**Finding a crystal with a given minimum direct gap among crystals of space group R3m**

We searched 9 crystals of space group R3m for one with a minimum direct gap of 5.21 eV, within 0.09 eV. Each candidate was calculated in turn with HSE06 in the unnamed code.

We list below the formation energy of each candidate. The values come from earlier calculations.

| candidate | formation energy (eV/atom) |
|---|---|
| Zn2Cd3Te3S2 | -0.63 |
| MgO | -2.70 |
| ZnAlPS | -0.86 |
| ZnAl4As4Se | -0.67 |
| Al2In3P5 | -0.47 |
| Al2In3Sb5 | -0.24 |
| Al2In3N5 | -0.42 |
| Al2In3As5 | -0.44 |
| InAgSeS | -0.45 |

We guided the choice by a trend seen in earlier results for crystals of space group R3m. Those with a higher formation energy mostly show a smaller minimum direct gap. The first candidate is Al2In3Sb5. Its minimum direct gap is 0.87 eV. To raise the result, we chose MgO, whose formation energy is lower (-2.70 eV/atom). This gives 5.21 eV. The result is within the tolerance, so the search ends with this crystal after two runs.